Here the aim is to find, among 9 crystals of space group I-4, one with a band gap of 4.182 eV, within 0.200 eV. The calculations use MS2 in VASP and cover one candidate at a time. The geometry of each crystal was relaxed beforehand, using PBE.

The mean atomic mass is already known for all candidates. It is given in the table below.

| candidate | mean atomic mass (u) |
|---|---|
| BaCoSnTe4 | 117.91 |
| BaCuSnTe4 | 118.57 |
| Hf2SiGeO8 | 48.81 |
| ZrHfGe2O8 | 45.25 |
| ZnHgSiTe4 | 114.92 |
| SrHfTiPbO6 | 61.72 |
| ZnHgSiSe4 | 87.13 |
| ZnHgSiS4 | 60.33 |
| ZrWS4 | 67.22 |

Among crystals of space group I-4, the mean atomic mass and the band gap mostly move in opposite directions. So a higher mean atomic mass points to a smaller band gap. This guides the next choice. First, ZnHgSiS4 is calculated. The result is 2.045 eV. This falls short of the target. The next crystal, ZrHfGe2O8, has a lower mean atomic mass of 45.25 u. Its result is 4.185 eV. This crystal fits. Two runs were made in all.